The task is to find the biaxial strain in the (001) plane at which SiGe4Sn (Imm2) has a density of 4.85 g/cm³, within 0.01 g/cm³. Calculations with GFN1-xTB, run in tblite 0.8.0, provide the answer. The available runs cover -2, -1, 0, +1 and +2 % and nothing in between.

At 0 %, the first calculation yields 4.81 g/cm³. So far the result is too low, and stretching a crystal usually lowers its density. That points the search toward -1 %, where the value becomes 4.85 g/cm³. This result falls inside the tolerance, and the search stops here.